### Finding a crystal with a given longitudinal speed of sound among crystals of space group Immm

The task is to find, among 8 crystals of space group Immm, one with a longitudinal speed of sound of 3.755 km/s, within 0.100 km/s. Candidates are calculated one after another with PBEsol in Quantum ESPRESSO. The mean nearest-neighbour distance of each candidate is known from earlier calculations and is listed in the table below.

<table>
<tr><th>candidate</th><th>mean nearest-neighbour distance (Å)</th></tr>
<tr><td>VPd2</td><td>2.6634</td></tr>
<tr><td>NaO</td><td>1.9345</td></tr>
<tr><td>Ba5Se4S</td><td>3.2386</td></tr>
<tr><td>VPt2</td><td>2.6702</td></tr>
<tr><td>Li2AgCl3</td><td>2.5425</td></tr>
<tr><td>LiC</td><td>1.7185</td></tr>
<tr><td>VNi2</td><td>2.4874</td></tr>
<tr><td>RbO</td><td>2.1399</td></tr>
</table>

Among crystals of space group Immm, a larger mean nearest-neighbour distance has mostly gone with a lower longitudinal speed of sound in earlier results. This guides which candidate to try next.

1. The first candidate is LiC, and its longitudinal speed of sound comes out as 7.788 km/s.
2. The value is too high. VPt2, whose mean nearest-neighbour distance is larger at 2.6702 Å, comes next and gives 5.164 km/s.
3. From a straight line through the two most recent results, the target corresponds to a mean nearest-neighbour distance of about 3.1812 Å. The closest remaining crystal is Ba5Se4S (3.2386 Å), with a result of 3.824 km/s.

The result is within the tolerance, so this is the crystal we were looking for.